### Finding the share of Ni replaced by Cu at which Ni (fcc) reaches a target shear modulus

At which share of Ni replaced by Cu does the shear modulus of Ni (fcc) come to 67.82 GPa, within 2.00 GPa? This was determined from PET-OMat-S calculations in UPET. Only the settings 0, 25, 50, 75 and 100 % are accessible in the present set of runs.

Starting from 25 %, we obtain 78.81 GPa. Being too high, the result alone does not indicate the way to go, so we tried 75 % next and obtained 58.63 GPa. From a straight line through the two most recent points, the target lies at roughly 52 %. At 50 %, the closest setting available, we obtain 67.62 GPa. The result agrees with the target of 67.82 GPa within the tolerance, so the search stopped here.